We look for a crystal among 11 crystals that contain phosphorus whose Young's modulus is 259.9 GPa, to within 7.0 GPa. Each candidate is calculated in turn, using PET-OMAD-S in UPET 0.3.1. For each candidate, the formation energy is already available from earlier calculations. These values are collected in the following table.

| candidate | structure | formation energy (eV/atom) |
|---|---|---|
| Sc4Sb3P | Pm-3m | -1.0456 |
| Al3In3As5P | Cm | -0.3095 |
| AlIn5Sb4P2 | P3m1 | -0.0865 |
| MgGa2P2 | P6_3/mmc | -0.3860 |
| SrAl2P2 | P6_3/mmc | -0.7265 |
| NbAsP | C2/m | -0.6743 |
| Al2GaAs2P | Cm | -0.4277 |
| Ga2In4AsP5 | Pm | -0.2463 |
| AlPt5P | P4/mmm | -0.6387 |
| TaP | WC type | -1.0139 |
| TaNb5P6 | Pmm2 | -1.0833 |

Among crystals that contain phosphorus, a higher formation energy mostly goes with a lower Young's modulus. The search uses this rule to choose the next candidate.

We start with Al2GaAs2P. The calculation gives 96.2 GPa.

The value is below the target. The next candidate needs a lower formation energy. TaNb5P6 has -1.0833 eV/atom and gives 257.7 GPa.

This crystal fulfils the target of 259.9 GPa. The search is complete.